The task is to find the share of Te replaced by S at which MgTe (wurtzite) has a mean nearest-neighbour distance of 2.8365 Å. A deviation of 0.0200 Å is allowed. Each run is a calculation with LAK, done in VASP. The allowed settings are 0, 25, 50, 75 and 100 %. We cannot run a calculation at any other setting.

At 50 %, the first calculation gives 2.5575 Å. This is too low. One run does not show which way to go. So a second run is made at 25 %. It gives 2.6439 Å. We moved in the right direction but fell short. We go on to 0 %. The result is 2.8225 Å. This value is close enough to the target of 2.8365 Å. The search stops here.